Which of 11 single layers that contain sulfur has an effective hole mass of 0.154 mₑ? A deviation of up to 0.010 mₑ is accepted. The effective hole mass is computed with PBEsol in GPAW, for one crystal after another. Earlier calculations provide the starting data. The table lists the minimum direct gap for each candidate.

```
candidate   minimum direct gap (eV)
HfSn3S8                        1.26
GaIn2Sb3S9                     1.22
TiSn3S8                        0.94
Ge4TeSeS2                      0.92
Hf2SnS6                        1.52
Sn4TeSeS2                      0.80
PbS                            1.52
GaSBr                          1.48
GeSnS4                         1.12
WMoSe3S                        1.54
Pb4TeSeS2                      1.10
```

Earlier results cover single layers that contain sulfur. They show that a larger minimum direct gap mostly comes with a larger effective hole mass. The workflow uses this to pick candidates. The search starts with TiSn3S8. The result is 0.299 mₑ. This result is too high. The next candidate therefore has a smaller minimum direct gap. It is Sn4TeSeS2, with a minimum direct gap of 0.80 eV. Its result is 0.151 mₑ. The target of 0.154 mₑ is met by this crystal. The search stops after two runs.